## Picking one of the crystals of three elements by its band gap

We have 10 crystals of three elements. We want one with a band gap of 1.83 eV, give or take 0.10 eV. Each candidate is calculated separately with vdW-DF-cx in SIESTA 5.4.2. Keep in mind how the structures were prepared. They were relaxed earlier with LDA. Each candidate has a known mean atomic mass. The following table lists them.

```
candidate	mean atomic mass (u)
Fe3RuC4 (R3)	40
TaNO (P2_1/c)	70
Ba3TiO5 (I4/mcm)	60
TaNbN2 (P-6m2)	75
Hf2CN (R-3m)	96
Ba3GeO5 (I4/mcm)	63
LaAgI4 (Pmc2_1)	126
InNi4Sb (P-6m2)	79
WMoN2 (P3m1)	77
NbAlRu2 (Heusler)	81
```

For crystals of three elements, a higher mean atomic mass mostly goes with a smaller band gap. Earlier results show this. It helps us pick the next candidate.

Let us begin with Ba3GeO5. Its band gap is 3.09 eV.

The value lies above the target. The next candidate should have a higher mean atomic mass. NbAlRu2 has 81 u, and it gives 0.00 eV.

A linear estimate from the last two results places the target near a mean atomic mass of 70 u. The closest remaining candidate is TaNO, at 70 u, giving 1.83 eV.

That is a match. The crystal meets the target of 1.83 eV, and the search ends after three runs.